The target is a band gap of 2.023 eV, within 0.080 eV. There are 11 crystals that contain indium to choose from. Each is calculated in turn with r2SCAN in VASP.

The table below shows the mean nearest-neighbour distance for each candidate. The values come from earlier calculations.

| candidate | mean nearest-neighbour distance (Å) |
|---|---|
| ScIn2N3 (P-3m1) | 2.296 |
| Y3InP3N (P4/mmm) | 2.730 |
| Al4InSb4P (I-4) | 2.554 |
| MgAlInO4 (Imma) | 1.973 |
| Ti3In (Cu3Au type) | 2.939 |
| In6As5P (Cm) | 2.616 |
| InAlN2 (Pca2_1) | 1.953 |
| In7Au4Pd (P-43m) | 2.813 |
| InCuPt2 (P4/mmm) | 2.768 |
| InAg2BSe4 (I-4) | 2.292 |
| GaIn3Hg2Se8 (C2) | 2.552 |

We choose candidates using a trend in earlier results for crystals that contain indium. In these, the band gap is mostly smaller when the mean nearest-neighbour distance is larger.

1. The first candidate is In7Au4Pd. Its band gap comes out at 0.000 eV.
2. This is under the target. Next is InAg2BSe4, with a smaller mean nearest-neighbour distance of 2.292 Å. The result is 0.922 eV.
3. The value falls short of the target. InAlN2, whose mean nearest-neighbour distance is smaller at 1.953 Å, is calculated next. It gives 2.006 eV.

This crystal is the one we looked for. The search ends here.